Sought here is the pressure that gives WSiSn2O8 (R3m) a density of 3.022 g/cm³ within 0.005 g/cm³. The values come from PBEsol in VASP 6.6.1. Runs are possible only at 0, 0.5, 1 and 2 GPa.

At 0 GPa, the first run gives 3.000 g/cm³.

Next is 0.5 GPa, chosen because pressure raises the density and the value so far is too low. It gives 3.024 g/cm³.

The target of 3.022 g/cm³ is met within the tolerance, and the search is complete after two runs.